The task is to set the biaxial strain in the (001) plane so that the volume per atom of Al5GaAs2P4 (Cm) is 21.1 Å³, give or take 0.1 Å³. We use GFN1-xTB calculations in tblite. The runs are limited to -2, -1, 0, +1 and +2 %.

At 0 %, the first run gives 21.6 Å³. The result was too high, so the setting had to change. From physics, stretching a crystal usually gives it more volume. This points to -1 %, which gave 21.4 Å³. A straight line through the last two runs reaches the target at about -2.5 %. The nearest setting we can use is -2 %. It gives 21.1 Å³. That is close enough to the target of 21.1 Å³. The search stops here.